Search over biaxial strain in the (001) plane for a target maximum atomic spin moment of FePt (P4/mmm)

Target: maximum atomic spin moment of FePt (P4/mmm) equal to 3.18 μB (tolerance 0.01 μB). Varied: biaxial strain in the (001) plane. Method: PBE, CP2K 2026.2. The permitted settings are -1.6, -0.8, 0, +0.8 and +1.6 %. No other values can be requested.

The first run, at 0 %, gives 3.15 μB.

Since the result falls short of the target and one run cannot show the trend, +0.8 % is tried next. Result: 3.18 μB.

This is within the tolerance, and the search ends.